# Exercise: choosing among carbon-doped crystals by maximum gap near the Fermi level

Find, among 10 carbon-doped crystals, one with a maximum gap near the Fermi level of 2.06 eV within 0.06 eV. Each candidate is calculated in turn with PBE in Quantum ESPRESSO 7.5.

Start from distance to the site's neighbours, known for each candidate from earlier calculations.

```
candidate  crystal structure                                                               defect  mean distance to neighbours (Å)
ScAl2InN4                 Pm                                            C-doped, cell of 32 atoms                           2.1034
CsLaNF                   R3m                                            C-doped, cell of 28 atoms                           2.5296
ScAl2N3                P-3m1                                            C-doped, cell of 36 atoms                           2.1404
Ga3AlN4                 P3m1                                            C-doped, cell of 32 atoms                           1.9756
ScInN2                  P3m1  C-doped, +3.6% biaxial strain in the (0001) plane, cell of 36 atoms                           2.2113
Si3Ge3N8                  Pm                                            C-doped, cell of 28 atoms                           1.8525
AlBN2                      –                                     C-doped, sheet, cell of 32 atoms                           1.6430
Y2ScInN4                Pmmm                                            C-doped, cell of 32 atoms                           2.3969
Ca2NCl                 P-3m1                                            C-doped, cell of 36 atoms                           2.5166
SiGeN2O                   Cm                                            C-doped, cell of 30 atoms                           1.8740
```

Earlier results for carbon-doped crystals show distance to the site's neighbours and maximum gap near the Fermi level mostly moving in opposite directions: a larger distance to the site's neighbours, a smaller maximum gap near the Fermi level. The next candidate is chosen accordingly.

1. We start with C-doped Y2ScInN4: 0.48 eV.
2. To bring the value up, we choose a smaller distance to the site's neighbours. C-doped AlBN2 has 1.6430 Å and gives 2.08 eV.

Its value matches 2.06 eV within the tolerance, so this is the crystal looked for.